### Screening crystals that contain indium for a wanted value of the volume per atom

Which of 12 crystals that contain indium has a volume per atom of 29.9 Å³, within 0.7 Å³? The volume per atom is calculated for one candidate at a time with r2SCAN in VASP.

As a guide, the mean atomic mass of each candidate, already known, is listed in the following table.

| candidate | structure | mean atomic mass (u) |
|---|---|---|
| Sc2AlInN4 | P-4m2 | 36 |
| AlGa2InSb4 | R3m | 96 |
| AlGa2In5Sb5P3 | Pm | 90 |
| InB2Sb3 | P3m1 | 84 |
| In8AsP7 | R3 | 76 |
| Y3AlGaIn3N8 | Cm | 51 |
| AlIn5As6 | P3m1 | 88 |
| In2Ag2Au3Sb3 | Pm | 140 |
| InBi | C2/m | 162 |
| Al3InSb2AsP | Pmm2 | 68 |
| In2CdSnO6 | P-6m2 | 56 |
| VInO4 | I4_1/a | 38 |

A guide for the search comes from earlier results for crystals that contain indium. Within this group, a higher mean atomic mass mostly goes with a larger volume per atom.

1. Candidate 1 is In2CdSnO6, giving 13.9 Å³.
2. Because the last result falls short of the target, In2Ag2Au3Sb3 is taken next for its higher mean atomic mass of 140 u. Its result is 23.2 Å³.
3. The value is too low, so the search turns to a higher mean atomic mass: InBi, at 162 u, gives 29.9 Å³.

With this the search is complete. This crystal meets the target of 29.9 Å³ within the tolerance.